### The mean nearest-neighbour distance of SiGe (P-6m2) as a function of pressure

For SiGe (P-6m2), which pressure brings the mean nearest-neighbour distance to 2.441 Å, give or take 0.001 Å? We find out by running GFN1-xTB in tblite. Only the settings 0, 0.5, 1, 1.5 and 2 GPa can actually be computed here.

We start at 0 GPa and get 2.456 Å.

So far the result is too high. We know that pressure usually brings the atoms closer together. That points us to 0.5 GPa, and this run gives 2.451 Å.

Drawing a straight line through the last two results, we expect the target at about 1.50 GPa. At 1.5 GPa, the nearest setting we can use, the result is 2.442 Å.

That meets the target, so we stop after three runs.

All runs so far, listed in the order they were done:

```
pressure (GPa)  mean nearest-neighbour distance (Å)
0                                             2.456
0.5                                           2.451
1.5                                           2.442
```